# Matching a wanted band gap across crystals that contain aluminium

Which of 12 crystals that contain aluminium has a band gap of 3.4 eV, within 0.1 eV? We calculate the band gap for one candidate at a time, with HSEsol in VASP 6.6.1. The geometries are those relaxed with PBEsol, not with the method used for the values.

The mean atomic mass of every candidate is already known. The table lists it.

```
candidate           mean atomic mass (u)
Al2InP3 (P3m1)                        44
Sc3AlInN5 (P2/m)                      35
AlSb (I-4m2)                          74
Sc2AlGa3N6 (P3m1)                     34
AlGaAsN (P3m1)                        46
Al2S3 (R-3c)                          30
AlIn2Cu3O6 (P-3m1)                    45
Y4Sc3AlN8 (P2/m)                      39
Al3Sb2As (Imm2)                       67
Al2GaAsN4 (Pm)                        32
ScAlGaN3 (I4mm)                       31
Y2ScAlO6 (P-6m2)                      35
```

We draw on earlier results for crystals that contain aluminium. In these, a higher mean atomic mass mostly means a smaller band gap. That steers the choice.

Candidate one is Sc3AlInN5. The calculation gives 2.0 eV. Too low. Al2S3 has a lower mean atomic mass, 30 u. Its result is 3.3 eV. This is the crystal we are looking for, so the search ends.